This entry records a search for the thickness of a film with (11-20) faces that brings the work function of TiMoN2 (P-6m2) to 4.004 eV, with a tolerance of 0.006 eV. Each run uses LDA in SIESTA. Structural relaxation was carried out separately, with PBE, before these values were calculated. Results can only be obtained for 4.3, 5.7, 7.2 and 8.6 Å.

A first run at 7.2 Å yields 3.991 eV.

Too low, but with only one point the direction is unclear. A second run at 8.6 Å gives 4.007 eV.

This meets the target within the tolerance, so the search is complete after two runs.